# Identifying, among crystals of space group I-42m, a crystal with a given transverse speed of sound

Among 11 crystals of space group I-42m, a crystal with a transverse speed of sound of 1.68 km/s, within 0.04 km/s, was sought by calculating the transverse speed of sound of one candidate after another with MACE-MPA-0 in MACE 0.3.16. The mean nearest-neighbour distance of each candidate is known from earlier calculations and is listed in the following table.

| candidate | mean nearest-neighbour distance (Å) |
|---|---|
| In2CdGeAs4 | 2.56 |
| ZrZnCu2Se4 | 2.47 |
| KAg2PS4 | 2.34 |
| GaAgHg2Te4 | 2.76 |
| In2CdGeBi4 | 2.85 |
| Mg2ZnHgTe4 | 2.75 |
| In2CdGeSb4 | 2.75 |
| Be3CdO4 | 1.75 |
| Mg2AlCuTe4 | 2.69 |
| In2CdGeP4 | 2.45 |
| In4SbAsP2 | 2.65 |

Among crystals of space group I-42m, a larger mean nearest-neighbour distance has in earlier results mostly gone with a lower transverse speed of sound, which served as a guide in choosing the next candidate.

The first candidate is GaAgHg2Te4, whose transverse speed of sound comes out as 1.42 km/s. Too low a value calls for a smaller mean nearest-neighbour distance, so Mg2AlCuTe4, with 2.69 Å, follows and gives 1.91 km/s. The result lies above the target, and the search moves to a larger mean nearest-neighbour distance. For Mg2ZnHgTe4 (2.75 Å) the calculation yields 1.69 km/s. This crystal is therefore the one that was sought, and the search ended there.